Search for a target band gap among crystals of space group I4/m

Among 12 crystals of space group I4/m, a crystal with a band gap within 0.200 eV of 3.324 eV is sought. Each candidate is calculated in turn with mBJ, using VASP 6.6.1. The structures used here had been relaxed with PBEsol in a previous step. The known mean atomic mass of the candidates is as follows.

| candidate | mean atomic mass (u) |
|---|---|
| Pb5TeS4 | 129.18 |
| Sr2ZrHfO6 | 54.09 |
| Sr2ZrSnO6 | 48.12 |
| Mg2HfSnO6 | 44.18 |
| Sr2ZrTiO6 | 41.03 |
| ZrHfPb2O6 | 78.01 |
| Ba2SnPbO6 | 69.66 |
| Sr2GaSbO6 | 46.27 |
| HfTiPb2O6 | 73.68 |
| Sr2HfTiO6 | 49.76 |
| HfGe2SnO6 | 53.85 |
| Sr2TiPbO6 | 52.63 |

The choice is guided by earlier results for crystals of space group I4/m, in which a higher mean atomic mass mostly coincides with a smaller band gap.

1. The first candidate is Mg2HfSnO6, with a band gap of 4.416 eV.
2. Being above the target, this calls for a higher mean atomic mass. Ba2SnPbO6, at 69.66 u, gives 1.272 eV.
3. Joining the last two results by a straight line gives about 53.03 u as the mean atomic mass for the target. Sr2TiPbO6, with 52.63 u, is nearest among those left and gives 2.612 eV.
4. The result falls short of the target. The next candidate therefore has a lower mean atomic mass: Sr2GaSbO6 (46.27 u), which gives 3.143 eV.

With a result inside the tolerance, this is the crystal sought, found after four runs.